For ZnCu2GeSe4 (I-42m), the aim is to find the biaxial strain in the (001) plane at which the volume per atom becomes 22.77 Å³, within 0.02 Å³. This was done with MACE-MPA-0, using MACE. I should say that runs are possible at 0, +1, +2 and +3 % and at nothing in between.

I started at 0 %, which gave 22.59 Å³. Up to now the value is too low. It is known that stretching a crystal usually gives it more volume. Following that, the search moves on to +2 %, where the result is 22.91 Å³.

The linear estimate from the two latest runs is about +1.1 %. At +1 %, the nearest setting available, the result was 22.76 Å³. That meets the target within the tolerance, so there was no need to go further. In all, the search used three runs.